To find a crystal with a volume per atom of 13.88 Å³, within 0.90 Å³, among 12 crystals that contain lead, the candidates are calculated successively with SCAN in GPAW. The table below gives the mean atomic mass of every candidate, which is known in advance.

\begin{tabular}{lrr}
\hline
candidate & structure & mean atomic mass (u) \\
\hline
PbTiO3 & cubic perovskite & 60.61 \\
HfSiGePbO8 & P-1 & 51.20 \\
CsPbBr3 & cubic perovskite & 115.96 \\
PtPb2 & fluorite & 203.16 \\
NaPb3 & Cu3Au type & 161.15 \\
PbTiO3 & P4mm & 60.61 \\
SrPb3 & Cu3Au type & 177.30 \\
Sr2HfPbO6 & I4/m & 65.69 \\
CsPbCl3 & cubic perovskite & 89.29 \\
YPb3 & Cu3Au type & 177.63 \\
PbS & rock salt & 119.63 \\
PbSe & rock salt & 143.09 \\
\hline
\end{tabular}

Previous results for crystals that contain lead indicate that the volume per atom is mostly larger where the mean atomic mass is higher. This relation informs the selection. The first calculation, for PtPb2, gives a volume per atom of 24.96 Å³. Since the value exceeds the target, the next candidate should have a lower mean atomic mass. The choice falls on PbSe (143.09 u), which gives 29.12 Å³. For PbSe, the value departs from the target rather than approaching it. This shows that the mean atomic mass is not all that matters, and further candidates are considered. Being too high, this value points to a crystal with a lower mean atomic mass. PbTiO3 (cubic perovskite), with 60.61 u, is calculated next and gives 12.18 Å³. A linear estimate from the last two results suggests a mean atomic mass of roughly 68.89 u. Among the candidates left, Sr2HfPbO6 (65.69 u) is nearest, and its calculation yields 14.07 Å³. This crystal is therefore the one sought, and the search ends.